We search 11 crystals of space group Cmmm for a mean nearest-neighbour distance of 1.8515 Å, within 0.0400 Å, calculating one candidate at a time with rev-vdW-DF2 in CP2K.

The mean atomic mass of each candidate is already known and is listed below.

| candidate | mean atomic mass (u) |
|---|---|
| HfSiO4 | 45 |
| Sn8Pb2Te8SeS | 125 |
| ZrHfO4 | 56 |
| ZrSnSe4 | 88 |
| W3N8 | 60 |
| SnBrCl | 78 |
| GeSn3O8 | 46 |
| TaAl | 104 |
| SiGeO4 | 27 |
| ScInN2 | 47 |
| HfAg2MoF12 | 45 |

Among crystals of space group Cmmm, a higher mean atomic mass has mostly gone with a larger mean nearest-neighbour distance in earlier results, and the search uses this as a guide. The search begins with GeSn3O8. Its mean nearest-neighbour distance is 2.0024 Å. This lies above the target. With its lower mean atomic mass of 45 u, HfSiO4 is calculated next and gives 1.8528 Å. This result lies within the tolerance, so this crystal is the one looked for.